At which biaxial strain in the (110) plane does the density of MgF2 (rutile) come to 3.064 g/cm³? We accept results within 0.008 g/cm³. The calculations use LDA in CP2K 2026.2. The runs are limited to 0, +1, +2 and +3 %.

At 0 %, the first run gives 3.219 g/cm³.

It is known that stretching a crystal usually lowers its density. The current value is too high, so the next setting was +1 %. This run gave 3.167 g/cm³.

A linear estimate from the last two runs gives about +3.0 %. The closest setting we have is +3 %. The run there gives 3.066 g/cm³.

This is within the tolerance, and the search is finished.